### Finding the pressure that gives Ta (bcc) a target lattice parameter a

We want the lattice parameter a of Ta (bcc) to come to 3.305 Å, give or take 0.002 Å, and we look for the pressure that does this. Each run is a PBE calculation in Quantum ESPRESSO. Our choice is restricted to 0, 2, 4, 6 and 8 GPa, because these are the only settings at which a run can be done.

We begin with 0 GPa, which gives 3.320 Å. At this point the value is too high. Recall that pressure usually shortens the lattice parameters. Following this, we move to 4 GPa, which gives 3.298 Å. A linear estimate from the last two runs puts the target near 2.7 GPa. We run at 2 GPa, the closest available setting, and get 3.309 Å. Here the search ends without a match. The results for 2 GPa and 4 GPa lie on either side of 3.305 Å, and both are outside the tolerance. The better of the two is 2 GPa, at 3.309 Å. Linear interpolation puts the target at about 2.7 GPa.